Band gap among crystals that contain gallium

Which of 12 crystals that contain gallium has a band gap of 1.49 eV, within a tolerance of 0.03 eV? To answer this, the band gap is computed for each candidate in turn with r2SCANh in VASP. The crystal structures used in these calculations had previously been relaxed with HSE06.

Each candidate's mean atomic mass has been determined previously and is shown below.

```
candidate            mean atomic mass (u)
Ga3CuP2Se2 (P-4m2)                  61.58
Ga3CuP2Te2 (P-4m2)                  73.73
AlGa2Cd3Sb3Te3 (Cm)                104.31
GaInP2 (P3m1)                       61.62
Al2GaCd3Sb3Te3 (Cm)                100.75
Al2Ga3As5 (Imm2)                    63.77
GaAgO2 (R-3m)                       52.40
ZnGaAsS (R3m)                       60.52
GaInS2 (R3m)                        62.17
Ga3CuP2S2 (P-4m2)                   49.85
GaInAg2O4 (P2/m)                    58.03
AlGaCu2Te4 (Pc)                     91.77
```

Earlier results for crystals that contain gallium show that those with a higher mean atomic mass mostly have a smaller band gap, and this tendency guides the choice of candidates.

1. The first calculation concerns ZnGaAsS and yields a band gap of 1.94 eV.
2. This result is too high, so a crystal with a higher mean atomic mass is taken next: Al2GaCd3Sb3Te3, whose mean atomic mass is 100.75 u. It gives 1.50 eV.

This crystal thus satisfies the condition of the search, which ends here.